## Selection from crystals of space group P-3m1 by formation energy

Which of 10 crystals of space group P-3m1 has a formation energy of -0.41 eV/atom, within 0.09 eV/atom? The formation energy is calculated with PBE in SIESTA, one candidate at a time. Values of mean nearest-neighbour distance for all candidates are available from previous calculations:

```
candidate  mean nearest-neighbour distance (Å)
ZnPtGe2                                  2.596
Mg6Te5Se                                 2.959
K3LiCr2O8                                1.929
NaLiFe4O6                                2.115
Ti4Ta2CN                                 2.323
NaLiTa2O4                                2.177
SiSn                                     2.583
Al2CdCu                                  2.537
K2PtF6                                   2.189
IrMo                                     2.720
```

As a guide, earlier data on crystals of space group P-3m1 show that the formation energy is mostly higher for those whose mean nearest-neighbour distance is larger.

The search starts with SiSn, which gives 0.25 eV/atom. With the result too high, the search turns to a smaller mean nearest-neighbour distance. Ti4Ta2CN, with 2.323 Å, gives -0.73 eV/atom. Since the value falls short of the target, a crystal with a larger mean nearest-neighbour distance is chosen next. This is Al2CdCu, at 2.537 Å, which gives 0.08 eV/atom. The search ends without a match. From the results so far and the rule that guided the search, the wanted crystal should have a mean nearest-neighbour distance between 2.323 Å and 2.537 Å, but none of the untried candidates lies in that interval. The closest result was that of Ti4Ta2CN, at -0.73 eV/atom.